**Selecting among crystals of space group R-3m by their maximum zone-centre phonon frequencies without LO shift**

Using UPET 0.3.1 at the PET-OMat-S level, I search 9 crystals of space group R-3m for a maximum zone-centre phonon frequency without LO shift of 263 cm⁻¹, with a tolerance of 10 cm⁻¹, calculating one candidate at a time. From earlier calculations, I have the following values of mean nearest-neighbour distance for the candidates.

| candidate | mean nearest-neighbour distance (Å) |
|---|---|
| LaSm | 3.667 |
| Al3Co2 | 2.468 |
| ZnSnN2 | 2.250 |
| MgHf | 3.055 |
| Al4Ni2AgRu | 2.529 |
| Al3Rh | 2.623 |
| Y2Sc5N7 | 2.309 |
| ZnPb3S4 | 2.854 |
| VNiSi4 | 2.362 |

Among crystals of space group R-3m, a larger mean nearest-neighbour distance has mostly gone with a lower maximum zone-centre phonon frequency without LO shift in earlier results, and I rely on this to choose among the candidates.

A first calculation for VNiSi4 yields 384 cm⁻¹.

Since the value is too high, the next candidate should have a larger mean nearest-neighbour distance. I take Al3Rh (2.623 Å), which yields 363 cm⁻¹.

Too high. A crystal with a larger mean nearest-neighbour distance comes next, namely ZnPb3S4 at 2.854 Å, which gives 245 cm⁻¹.

For a target of 263 cm⁻¹, the results so far narrow the expected mean nearest-neighbour distance to the interval from 2.623 Å to 2.854 Å. None of the untried candidates lies within this interval, and the search therefore ends without a hit. The best result, obtained for ZnPb3S4, was 245 cm⁻¹.